### Setting the minimum direct gap of SrHfO3 (R3m) by variation of pressure

The aim is to find the pressure that brings the minimum direct gap of SrHfO3 (R3m) to 4.118 eV, within a tolerance of 0.004 eV. The calculations are carried out with WC in PySCF 2.15.1. Structural relaxation was carried out separately, with PBEsol, before the present calculations. The accessible settings are limited to 0, 5, 10 and 20 GPa, and the answer is therefore confined to these values.

Starting at 5 GPa, the calculation yielded 4.184 eV. As the value is too high and the direction is not yet known, a second point was calculated at 20 GPa. The result was 4.118 eV. The result at 20 GPa, 4.118 eV, falls within the tolerance. The target of 4.118 eV was thus met after two runs.